## Finding the biaxial strain in the (0001) plane that gives ScGaO3 (R32) a chosen volume per atom

Our task is to find the biaxial strain in the (0001) plane at which ScGaO3 (R32) has a volume per atom of 11.175 Å³, within 0.030 Å³. Calculations with SevenNet-l3i5, run in SevenNet, will answer it. We can carry out runs at -2.4, -1.2, 0, +1.2 and +2.4 % and at no other settings.

The first run, at 0 %, gives 11.017 Å³. So far the value is too low. Physics gives a clear hint here: stretching a crystal usually gives it more volume. Following that hint, we move to +2.4 % and obtain 11.311 Å³. Drawing a straight line through the last two results, we expect the target at roughly +1.3 %. We run at +1.2 %, the closest available setting, and obtain 11.164 Å³. This result lies within the tolerance, which completes the search.